Among 13 crystals that contain chlorine, a crystal with an elastic constant C13 of 43.38 GPa, within 2.00 GPa, was sought. Candidates were calculated one after another with SevenNet-l3i5 in SevenNet.

The following table gives the formation energy of the candidates, as found in earlier calculations.

```json
[
  {"candidate": "K5Br4Cl", "structure": "I4/mmm", "formation energy (eV/atom)": -1.8805},
  {"candidate": "Ni2NCl", "structure": "P4_2", "formation energy (eV/atom)": 0.1547},
  {"candidate": "Ag2ClF", "structure": "P4/mmm", "formation energy (eV/atom)": -0.6983},
  {"candidate": "CuAgCl2", "structure": "P4/mmm", "formation energy (eV/atom)": -0.2824},
  {"candidate": "Sr2SbCl", "structure": "P4/mmm", "formation energy (eV/atom)": -1.5993},
  {"candidate": "Rb2ZnPtCl6", "structure": "P-3m1", "formation energy (eV/atom)": -1.2661},
  {"candidate": "Na2HCl", "structure": "R-3m", "formation energy (eV/atom)": -0.9645},
  {"candidate": "Cd4CCl4", "structure": "I4/mmm", "formation energy (eV/atom)": -0.3396},
  {"candidate": "LiCuCl2", "structure": "P4/mmm", "formation energy (eV/atom)": -1.0473},
  {"candidate": "CsKHCl", "structure": "P4mm", "formation energy (eV/atom)": -1.0495},
  {"candidate": "Rb2ZnCoCl6", "structure": "P-3m1", "formation energy (eV/atom)": -1.3529},
  {"candidate": "Mg2SnPCl3", "structure": "P4/mmm", "formation energy (eV/atom)": -1.1112},
  {"candidate": "Cs2RbCl3", "structure": "I4/mmm", "formation energy (eV/atom)": -1.9879}
]
```

Since earlier results for crystals that contain chlorine had mostly paired a higher formation energy with a higher elastic constant C13, this relation was used to pick the next candidate.

First, Na2HCl was calculated, giving 12.78 GPa. The result fell short of the target, and CuAgCl2, whose formation energy was −0.2824 eV/atom, was chosen for its higher formation energy. It gave 47.80 GPa. The linear estimate from the last two results pointed to a formation energy of about −0.3685 eV/atom, and Cd4CCl4, whose formation energy was −0.3396 eV/atom, came closest of the remaining crystals. It gave 42.15 GPa. This was the crystal that had been looked for, and the search ended.